Finding the biaxial strain in the (0001) plane at which PbS (P6_3mc) has the desired band gap

The aim is to find the biaxial strain in the (0001) plane at which the band gap of PbS (P6_3mc) comes to 0.28 eV, within 0.01 eV. Calculations with rev-vdW-DF2 in VASP 6.6.1 are used for this. Only the settings -2, -1, 0, +1 and +2 % are available for runs.

The search begins at 0 %, with a result of 0.22 eV. This is too low. One run does not show which direction to take, so a second run is made at +1 %. It gives 0.20 eV. Drawing a straight line through the last two results places the target at about -3.0 %. The run is made at -2 %, the nearest setting, and gives 0.35 eV. By a linear estimate from the last two runs, the target lies near -0.6 %. The closest available setting, -1 %, gives 0.27 eV. This value meets the tolerance, and no further runs are needed.